The task: find, among 15 crystals that contain sulfur, a crystal whose band gap is 1.77 eV, within 0.10 eV. Each candidate gets its own HSE06 calculation in PySCF. PBEsol supplies the relaxed structures on which these calculations rest.

The table lists the mean atomic mass of each candidate, which we already know.

| candidate | structure | mean atomic mass (u) |
|---|---|---|
| Pb2SeS | R-3m | 131.4 |
| Cd3TeSeS | P3m1 | 96.0 |
| Cs2S | P6_3/mmc | 99.3 |
| Hg2SeS | P-4m2 | 128.1 |
| TiPbSO2 | P4mm | 63.8 |
| Pb4Se3S | P4/mmm | 137.2 |
| CaS | rock salt | 36.1 |
| Sn4TeSeS2 | Pm | 93.2 |
| Mg4TeS3 | P3m1 | 40.1 |
| KLiS | P4/nmm | 26.0 |
| HgS | P3_121 | 116.3 |
| Tl3SbS3 | R3m | 118.7 |
| Pb2TeS | R-3m | 143.5 |
| AlCuS2 | I-42d | 38.7 |
| LiVCu2S4 | P-42m | 39.2 |

Earlier results for crystals that contain sulfur show that those with a higher mean atomic mass mostly have a smaller band gap. We use this to guide the choice.

For CaS, our first candidate, the band gap is 3.53 eV.

That is too high, so we turn to a crystal with a higher mean atomic mass: Cd3TeSeS, with 96.0 u. It gives 0.56 eV.

The last two results, on a straight line, place the target at a mean atomic mass near 71.6 u. TiPbSO2 lies closest with 63.8 u and gives 1.46 eV.

Linear estimate: a mean atomic mass of about 52.7 u. Among the remaining crystals, Mg4TeS3 (40.1 u) comes nearest, and its result is 1.84 eV.

The result lies within the tolerance of the target, which makes this the crystal we seek.